### Finding the crystal among crystals that contain silicon with the wanted minimum direct gap

Which of these 15 crystals that contain silicon has a minimum direct gap of 1.0 eV, within 0.1 eV? We calculate the minimum direct gap one candidate at a time with PBEsol in VASP 6.6.1.

Each candidate's mean atomic mass is known in advance, and the list is below.

| candidate | structure | mean atomic mass (u) |
|---|---|---|
| Al2Ga2SiO8 | Cm | 26.88 |
| Li2ZnSiS4 | Pmn2_1 | 29.45 |
| CdAgAuSiS4 | I-4 | 71.70 |
| SiGe2SnO8 | P-1 | 35.00 |
| Li4SiGeS6 | P1 | 26.74 |
| Si3GeC2 | C222_1 | 30.15 |
| SiSn | P-3m1 | 73.40 |
| CaSi2O5 | C2/c | 22.03 |
| Cd4SiSnO8 | P2/m | 51.74 |
| HfWSi2O8 | Imm2 | 45.54 |
| SiGe3O8 | Cmmm | 31.16 |
| BaHg2Si2Se7 | Pc | 95.62 |
| ZrSi3O8 | Immm | 25.29 |
| HfSiGe4N8 | C2/m | 43.51 |
| Si5PbC6 | P31m | 34.97 |

Previous calculations on crystals that contain silicon show a pattern: where the mean atomic mass is higher, the minimum direct gap is mostly smaller. This steers our choice.

Our first calculation, for Cd4SiSnO8, gives 0.7 eV.

The value is too low, so we went for HfSiGe4N8, which has a lower mean atomic mass of 43.51 u. It gives 1.0 eV.

With that, we have found the crystal we wanted, and no further candidates need checking.